We ask what strain along [100] under uniaxial stress brings the Fermi velocity of Ti2CoCu (P4/mmm) to 2.812 ×10⁵ m/s, allowing a deviation of 0.010 ×10⁵ m/s. The answer is sought through calculations with revPBE in SIESTA. It should be said that the structures were not relaxed in these calculations but had been relaxed beforehand with PBEsol. The search is confined to the settings -2, -1, 0, +1 and +2 %, since these are the only ones at which a run can be made.

The first run, at 0 %, gives 2.714 ×10⁵ m/s. Being too low, this calls for a change of setting, but its direction cannot be told from one run. A second run at +1 % gives 2.648 ×10⁵ m/s.

Since the last change took the result further from the target, the next setting, −1 %, lies on the opposite side. It yields 2.767 ×10⁵ m/s. Drawing a straight line through the last two points, one expects the target near −1.8 %. The run at −2 %, the nearest setting to this, yields 2.807 ×10⁵ m/s. With this value inside the tolerance, the search comes to an end.